**Determination of the biaxial strain in the (10-10) plane yielding a specified in-plane stress for GaBSbP (P3m1)**

An in-plane stress of −2.06 GPa, within 0.40 GPa, was sought for GaBSbP (P3m1) by varying the biaxial strain in the (10-10) plane. All runs were performed with LDA in VASP. The settings available for the runs are limited to -1.6, -0.8, +0.8 and +1.6 %.

Initially, a value of 3.55 GPa was obtained at +1.6 %. Because more stretching needs more tensile stress, a value that is too high indicates on which side the next setting should lie. Accordingly, +0.8 % was tried, with a result of 1.83 GPa. A straight line through the last two runs reaches the target at about −1.01 %. The nearest available setting, −0.8 %, gave −1.96 GPa. The value agrees with the target of −2.06 GPa within the tolerance, and the search was therefore stopped after three runs.

The calculations described above are collected in the table that follows, in the order in which they were made.

| strain (%) | in-plane stress (GPa) |
|---|---|
| 1.6 | 3.55 |
| 0.8 | 1.83 |
| −0.8 | −1.96 |